Runs with PBEsol in SIESTA are used to find the strain along [0001] under uniaxial stress at which GaCuO2 (P6_3/mmc) reaches a minimum direct gap of 1.497 eV. A deviation of up to 0.010 eV is accepted. We can run at -1, 0, +1 and +2 %. No other settings are possible.

The first run, at +2 %, gives 1.428 eV.

The first run sat at the edge of the available settings. Its value came out too low. All remaining candidates lie on one side, and +1 % is next. It yields 1.496 eV.

This falls within the tolerance of the target value, 1.497 eV. The search ends after two runs.